For InSb3Se2O4 (Amm2), I searched for the pressure that brings the lattice parameter a to 5.140 Å ± 0.009 Å. All runs used PET-OMat-S in UPET 0.3.1. In this setup, runs are possible only at 0, 4, 8 and 16 GPa.

I began with a run at 0 GPa, which gave 5.319 Å.

At this point the result is too high. I know that pressure usually shortens the lattice parameters, so the next setting to try is 4 GPa. It gave 5.262 Å.

The linear estimate from the two latest runs is 12.6 GPa. Taking the nearest setting, 16 GPa, I obtained 5.134 Å.

The result lies within the tolerance of the target, so no further runs are needed.

I summarize the runs in the table that follows, keeping the order in which they were run.

```
pressure (GPa)  a (Å)
0               5.319
4               5.262
16              5.134
```